### Adjusting the biaxial strain in the (0001) plane to reach a set minimum direct gap in ScGaIn2O6 (R3)

The aim was to find the biaxial strain in the (0001) plane for which ScGaIn2O6 (R3) has a minimum direct gap of 3.08 eV, to a tolerance of 0.02 eV. Calculations were carried out with r2SCAN in GPAW. Structural relaxation had been performed separately, using PBE, before the properties were calculated. Runs are available at -2, -1, 0, +1 and +2 % and at no other settings.

We began at +1 %, which yielded 2.84 eV. The result lies below the target. To establish the trend, a second point was calculated at -1 %, giving 3.03 eV.

Since the step did not go far enough, the next point was taken beyond it, at -2 %, giving 3.09 eV. The result is within the tolerance, and no further runs were needed. In total the search took three runs.